## Finding the biaxial strain in the (100) plane that gives HfSeS (P2/m) the wanted density

We look for the biaxial strain in the (100) plane that brings the density of HfSeS (P2/m) to 6.810 g/cm³, to within 0.010 g/cm³, calculating with PET-OMat-S+D3(BJ) in UPET. Only the settings 0, +0.75, +1.5 and +2.25 % were available for the calculations.

We start at 0 %, which gives 6.965 g/cm³. The value so far is too high. Since stretching a crystal usually lowers its density, the next setting should lie on the side that corrects this, so we try +1.5 %, which gives 6.809 g/cm³. That is close enough to the target of 6.810 g/cm³, and the search stops after two runs.